Question: which of 12 crystals of four elements reaches a bulk modulus of 168.19 GPa, within 6.00 GPa? Candidates are taken one by one and calculated with PET-MAD-S 1.6+D3(BJ) in UPET. The table below collects the volume per atom for every candidate, as found in earlier calculations.

```
candidate    structure  volume per atom (Å³)
KLaBr3Cl           R3m                33.358
Y6AlGaN8          C2/m                13.018
Al3GaB2N6           P1                 8.728
Zn2Hg2SeS3         R3m                23.146
Mg2Cd4TeS5        P3m1                25.581
Bi2S2BrCl       Pmn2_1                26.604
V2AlBiO8           P-1                11.168
BaCaNCl            R3m                22.636
Ba7SrZn4S12         Pm                25.911
Zn2GeSe2S2        Fmm2                22.358
BiSb3Te3S3          Cm                29.093
CaMgZn4As4        P2/m                19.547
```

In previous results for crystals of four elements, the bulk modulus is mostly lower when the volume per atom is larger. That trend guides which candidate to try.

Candidate 1 is KLaBr3Cl. The calculation gives 21.98 GPa.

Since the value lies below the target, we take CaMgZn4As4, whose volume per atom is smaller at 19.547 Å³. Its result is 65.72 GPa.

Too low, so a smaller volume per atom is wanted next. Al3GaB2N6, with 8.728 Å³, gives 250.83 GPa.

From the last two results, a straight line meets the target at a volume per atom of roughly 13.558 Å³. Among those left, Y6AlGaN8 is nearest with 13.018 Å³, and its result is 170.47 GPa.

Since this lies within the tolerance, the search ends with this crystal.